# Which biaxial strain in the (001) plane gives TiSi2O6 (C222) the wanted volume per atom

We search for the biaxial strain in the (001) plane that brings the volume per atom of TiSi2O6 (C222) to 15.60 Å³, with a tolerance of 0.02 Å³. Each run uses rigid-ion Morse in LAMMPS 22 Jul 2025. The calculations can be set up for the following settings and no others: -1.5, -0.75, 0, +0.75 and +1.5 %.

The first run, at 0 %, gives 15.52 Å³. The value so far is too low. Since stretching a crystal usually gives it more volume, the next run uses +0.75 %. It gives 15.60 Å³. This meets the target of 15.60 Å³ within the tolerance, and the search stops.